# The biaxial strain in the (11-20) plane required for a target volume per atom in InCuO2 (P6_3/mmc)

A series of PBE calculations with VASP was used to identify the biaxial strain in the (11-20) plane at which the volume per atom of InCuO2 (P6_3/mmc) comes to 14.169 Å³, within 0.020 Å³. Calculations are available only at the following settings: -1.6, -0.8, 0, +0.8 and +1.6 %.

An initial calculation at 0 % yields 14.276 Å³. It is known that stretching a crystal usually gives it more volume. As the value so far was too high, the search moved to -0.8 %, where the result was 14.163 Å³. This agrees with the target of 14.169 Å³ within the tolerance, and the search ends after two runs. Interpolation between the calculated points places the exact value of 14.169 Å³ near -0.758 %.